Calculations with PET-OMAD-S+D3(BJ) in UPET are used to find the strain along [0001] under uniaxial stress at which the density of Sc3In2N5 (R-3m) equals 6.27 g/cm³ within 0.01 g/cm³. Runs are restricted to -2, -1, 0, +1 and +2 %, and the search is confined to these settings.

The first run, at 0 %, gives 6.31 g/cm³.
It is known that stretching a crystal usually lowers its density. Because the current value is too high, the next run used +1 % and obtained 6.28 g/cm³.
That result is within the tolerance, and the search stops after two runs.